The search covers 16 crystals of three elements, of which one with an effective electron mass of 0.46 mₑ, to within 0.02 mₑ, is required. Each candidate is calculated individually with PBE+D3(BJ) in CP2K 2026.2. Previous calculations supply the following values of the band gap for the candidates.

| candidate | structure | band gap (eV) |
|---|---|---|
| Zn3SeS2 | P3m1 | 1.485 |
| AlGaO3 | R3m | 1.864 |
| Ga2AsP | Cm | 0.986 |
| Cs3KF4 | Pm-3m | 5.113 |
| Al2AsP | R3m | 1.441 |
| Li3SI | R3 | 3.664 |
| GaAlN2 | R3m | 2.652 |
| GaB4P5 | Cm | 0.436 |
| Zn4Te3Se | P-43m | 1.053 |
| GaAlSb2 | Cm | 0.324 |
| Zn2Sn3O8 | C2/m | 1.165 |
| LuBO3 | R-3c | 5.188 |
| LiAlTe2 | R3m | 0.358 |
| GaInSe2 | Pm | 0.398 |
| GaAlSb2 | R3m | 0.339 |
| MgB2F8 | P-3m1 | 7.957 |

Earlier results for crystals of three elements show that those with a larger band gap mostly have a larger effective electron mass, and this guides the choice of candidates. The first candidate is Zn4Te3Se, for which the effective electron mass comes out as 0.09 mₑ. Since the value falls short of the target, the next candidate should have a larger band gap. The choice falls on LuBO3 (5.188 eV), which gives 0.47 mₑ. Accordingly, this is the crystal that was looked for, and no further candidates need be examined.